## Which of the crystals that contain tin comes closest to the wanted minimum direct gap

The goal is a crystal with a minimum direct gap of 2.26 eV, within 0.08 eV, from among 11 crystals that contain tin. Each candidate is computed separately using LDA in PySCF. Relaxation of the structures was done separately, with PBEsol, before the present calculations. For all candidates, the mean atomic mass is known in advance. The values are as follows.

| candidate | mean atomic mass (u) |
|---|---|
| Ge2SnS3 (P3m1) | 60.0 |
| SnO2 (P3_221) | 50.2 |
| MoSn2 (P6_222) | 111.1 |
| Ge3Sn3N8 (R3) | 49.0 |
| GeSnO3 (cubic perovskite) | 47.9 |
| K2SnCl6 (P4/mnc) | 45.5 |
| Cs2SnPbBr3Cl3 (Pmmm) | 93.8 |
| SnO2 (P4_2/mnm) | 50.2 |
| SnC (wurtzite) | 65.4 |
| Li2SnO3 (Cmc2_1) | 30.1 |
| TiNiSn (half-Heusler) | 75.1 |

Previous results for crystals that contain tin relate the two properties. Those with a higher mean atomic mass mostly have a smaller minimum direct gap, and this directs the choice. Starting with SnC, the result is 1.98 eV. A value below the target calls for a lower mean atomic mass. The choice is Ge2SnS3, whose mean atomic mass is 60.0 u, and its result is 0.21 eV. Ge2SnS3 does not follow the expected trend, since its result lies further from the target. The mean atomic mass is not the only influence. The search is continued. A value below the target calls for a lower mean atomic mass. The choice is Li2SnO3, whose mean atomic mass is 30.1 u, and its result is 2.21 eV. The result matches the target of 2.26 eV within the tolerance. This crystal is the one looked for.